This section follows a search for the biaxial strain in the (0001) plane that brings the volume per atom of Ta2Nb3N5 (P-6m2) to 10.798 Å³, with a tolerance of 0.040 Å³, based on SevenNet-l3i5 runs in SevenNet 0.13.0. Runs are available at -2.4, -1.2, 0, +1.2 and +2.4 % and at no other settings, which means the setting in question can only be one of these.

A first calculation at 0 % yields 11.042 Å³. It is known that stretching a crystal usually gives it more volume. With the current value too high, this pointed the search toward -2.4 %, and the run there gave 10.595 Å³.

Drawing a straight line through the two most recent points puts the target at roughly -1.3 %, and the run at -1.2 %, the nearest available setting, yields 10.822 Å³. The result is within the tolerance of the target, which concludes the search.